At which pressure does the volume per atom of Zn2AsF (R3m) reach 13.118 Å³, within 0.300 Å³? Calculations with PBEsol in the unnamed plane-wave code answer this. Only the settings 0, 5, 10 and 15 GPa are available for runs.

We start at 5 GPa. The result is 14.863 Å³. A value that is too high calls for a change of setting. Since pressure lowers the volume per atom, the change went toward 15 GPa. This gave 12.567 Å³.

The target lies between the results at 5 GPa and 15 GPa. The next run is at 10 GPa, between the two. It gives 13.993 Å³. The search stops here with no match. The results for 10 GPa and 15 GPa enclose the target of 13.118 Å³, but neither is close enough. Of the two, 15 GPa is closer, with 12.567 Å³. A linear estimate puts the target at about 13.1 GPa.